For MoSe2 (single layer), which biaxial strain in its plane brings the band gap to 1.450 eV, give or take 0.010 eV? We find out by running MS2 in GPAW. Keep in mind that the runs are limited to 0, +0.75, +1.5 and +2.25 %.

Starting at 0 %, we obtain 1.526 eV. We started at the edge of the range and landed too high. From here the search can only go one way, so we try +0.75 %. This gives 1.448 eV. That meets the target, so we stop after two runs. If we interpolate between the runs, the value hits 1.450 eV exactly at roughly +0.731 %.